Among 13 films with (110) faces, we searched for one with an electron affinity of 1.111 eV to within 0.100 eV. Each candidate was calculated in turn with PBEsol as implemented in VASP 6.6.1. The band gap of each candidate is known from earlier calculations and is listed below.

| candidate | crystal structure | film | band gap (eV) |
|---|---|---|---|
| Si4AsN3O2(110) | – | 9 Å, As at the surface | 0.9 |
| Sn(110) | diamond | 11.5 Å, H-capped | 0.3 |
| ScPO4(110) | I4_1/amd | 4.7 Å | 4.2 |
| Sc4AlN5(110) | I4/m | 9.8 Å | 0.7 |
| GaAlP2(110) | I-42d | 3.9 Å | 2.0 |
| CuSi2N3(110) | Cmc2_1 | 9.5 Å | 2.2 |
| C(110) | diamond | 5.0 Å, H-capped | 2.4 |
| Cd3TeSe2(110) | Cmc2_1 | 4.3 Å | 2.2 |
| GaP(110) | zinc blende | 17.3 Å | 1.0 |
| GaAs(110) | zinc blende | 12.1 Å | 0.8 |
| SiN2(110) | Pa-3 | 6.3 Å | 0.4 |
| GeSnTeSe(110) | P4mm | 5.9 Å | 0.8 |
| SrF2(110) | fluorite | 4.1 Å | 5.9 |

In earlier results for films with (110) faces, crystals whose band gap is larger mostly have a smaller electron affinity. We rely on this trend when selecting candidates.

We started with ScPO4(110), which gave 3.663 eV.

To lower the result, the next candidate needed a larger band gap. SrF2(110), with 5.9 eV, gave 1.137 eV.

It is therefore the crystal that was looked for. The search required two runs.